Calculations with PBE in SIESTA 5.4.2 are used to find the pressure at which the band gap of Ba2SiO4 (Pnma) comes to 5.120 eV, to within 0.007 eV. The underlying structures are those obtained from an earlier relaxation with PBEsol. Calculations are available only at 0, 1.5, 3 and 6 GPa.

The search begins at 1.5 GPa, where the result is 5.033 eV. The value is too low, and one run alone does not indicate the direction of change. A second run at 0 GPa is therefore made, giving 4.980 eV. A straight line through the last two runs reaches the target at about 4.0 GPa. The nearest available setting lies at 3 GPa, where the result is 5.070 eV. The last two results, joined by a straight line, point to about 4.7 GPa. The nearest available setting is used, at 6 GPa, and gives 5.122 eV. This satisfies the tolerance. The search therefore ends, having required four runs in total.